To see at which share of N replaced by As BN (zinc blende) attains a Debye temperature of 1252.97 K, within 60.00 K, we run a sequence of calculations with LDA in VASP. We should keep in mind that runs can only be made at the following settings: 0, 25, 50, 75 and 100 %.

The first run, at 0 %, gives 1929.54 K.

With the first run at one end of the range and its value too high, there is only one direction left to search. 50 % comes next and yields 949.66 K.

The straight line through the two most recent results crosses the target close to 35 %. So we run at 25 %, the nearest setting, and get 1249.30 K.

This result is within the tolerance, so the search is finished.

The following table gathers the runs from the preceding steps, kept in their original order.

<table>
<tr><th>share replaced (%)</th><th>elastic Debye temperature (K)</th></tr>
<tr><td>0</td><td>1929.54</td></tr>
<tr><td>50</td><td>949.66</td></tr>
<tr><td>25</td><td>1249.30</td></tr>
</table>